The aim is to find the thickness of a film with (001) faces at which SbO2 (C2/c) has a work function of 6.363 eV, to within 0.003 eV. The runs use PBEsol in GPAW. We can only run the calculations at 6.5, 9.1, 11.7 and 14.3 Å.

We start at 6.5 Å and get 6.306 eV.

The value from the first run, made at the extreme setting, is too low. With only one direction left, we take 11.7 Å next. The result is 6.362 eV. That result is close enough to the target of 6.363 eV, and we stop after two runs.